Objective: the strain along [0001] under uniaxial stress at which ZnHg4Se5 (R3m) has a density of 7.634 g/cm³, to within 0.005 g/cm³. Method: PBEsol as implemented in VASP 6.6.1. Calculations are available only at the following settings: -2, -1, 0, +1 and +2 %.

An initial run at 0 % gives 7.584 g/cm³. The result so far is too low. Given that stretching a crystal usually lowers its density, −1 % is chosen next and yields 7.610 g/cm³. A straight line through the last two runs reaches the target at about −1.9 %. The nearest available setting, −2 %, gives 7.637 g/cm³. This lies within the tolerance, and the search ends.